The longitudinal speed of sound of CsCl (CsCl type) as a function of pressure

Using PBEsol in Quantum ESPRESSO, we search for the pressure that gives CsCl (CsCl type) a longitudinal speed of sound of 2.9 km/s, within a tolerance of 0.1 km/s. Calculations can be done at 0, 1.5, 3, 4.5 and 6 GPa and at no other settings.

A first run at 1.5 GPa comes out at 3.2 km/s.

That is too high, and one run cannot tell us which way to go, so we try 3 GPa next. It gives 3.5 km/s.

Going by a straight line through the two latest runs, the target sits at about 0.0 GPa. We run at 0 GPa and obtain 2.8 km/s.

That meets the target, so we stop after three runs.